Among 8 films that contain yttrium, a crystal with an ionisation energy of 4.36 eV within 0.10 eV is sought. The ionisation energy is calculated for one candidate at a time, with PBE in SIESTA. The band gap of each candidate is known from earlier calculations and is listed below.

| candidate | crystal structure | film | band gap (eV) |
|---|---|---|---|
| YScInN3(010) | Imm2 | 9.5 Å | 1.2 |
| LaYO3(11-20) | P3m1 | 3.8 Å | 3.3 |
| Y2ScNbO7(010) | Cm | 4.8 Å | 3.5 |
| YTaPb2O6(010) | Amm2 | 12.4 Å | 2.5 |
| YSc2InN4(100) | I-4m2 | 11.7 Å | 0.9 |
| Y2ScAlN4(11-20) | R3m | 8.2 Å | 0.6 |
| LaYSc2In2N6(110) | – | 10 Å, La at the surface | 0.5 |
| YOF(0001) | R-3m | 18.8 Å | 4.6 |

A trend is known from earlier results for films that contain yttrium: a larger band gap mostly goes with a higher ionisation energy. It is applied here to guide the choice.

The search starts with Y2ScAlN4(11-20), which gives 2.74 eV.

A larger band gap is sought because the last value is too low. The candidate YTaPb2O6(010) (2.5 eV) is taken and gives 5.59 eV.

As the last value lies above the target, YSc2InN4(100), with a smaller band gap of 0.9 eV, follows. It yields 3.48 eV.

A straight-line estimate through the last two results gives a band gap of about 1.6 eV. The nearest remaining candidate, YScInN3(010) at 1.2 eV, yields 3.67 eV.

For the target of 4.36 eV, the band gap of the wanted crystal is placed between 1.2 eV and 2.5 eV by the results so far and the search rule. No remaining candidate was found in this range. Of the four runs made, the closest result was given by YScInN3(010), at 3.67 eV.